Calculations with PET-OMat-S in UPET were used to find the biaxial strain in the (010) plane at which the strain normal to the plane of TaVO5 (P2_1/m) is 2.314 %, within 0.200 %. Only -3, -1.5, +1.5 and +3 % can be run, and nothing in between.

A first run at +3 % yields −2.098 %. Current result: too low. A crystal that is stretched in a plane usually gets thinner across it, so the correction points one way, and −1.5 % is the next run. It gives 1.121 %.

A straight line through the last two runs hits the target at about −3.2 %. The nearest available setting is −3 %, which gives 2.212 %. That is within the tolerance of the target, so the search stops here after three runs.

Below is the complete record of runs, in chronological order.

| strain (%) | normal strain (%) |
|---|---|
| 3 | −2.098 |
| −1.5 | 1.121 |
| −3 | 2.212 |